### Searching over the biaxial strain in the (111) plane for a chosen mean nearest-neighbour distance of ThB12 (Fm-3m)

At what biaxial strain in the (111) plane does ThB12 (Fm-3m) get a mean nearest-neighbour distance of 1.844 Å, within 0.001 Å? Calculations with CHGNet 0.3.0 in the chgnet package answer that. As for the grid, it covers -1.2, 0, +1.2 and +2.4 % and nothing in between, since no other settings could be run.

A first run at 0 % yields 1.834 Å. Here the physics helps: stretching a crystal usually moves its atoms apart. With the current value too low, the search moves to +2.4 %, giving 1.844 Å. That is within tolerance of the target, so the search stops here.